Calculations with LAK in VASP are used to find the strain along [0001] under uniaxial stress at which the minimum direct gap of Al2B3N5 (R3m) comes to 4.3 eV, within 0.1 eV. Structural relaxation had been done earlier, with PBEsol. Runs are possible at -1.5, 0, +1.5 and +3 %, and not at any setting in between.

The search starts at +1.5 %, with a result of 4.5 eV. With the result too high and only one point so far, a second run at 0 % is needed. It yields 4.6 eV.

The value moved away from the target, so the search turns to +3 %, on the other side, which gives 4.3 eV. This meets the target of 4.3 eV within the tolerance, and no further runs are needed.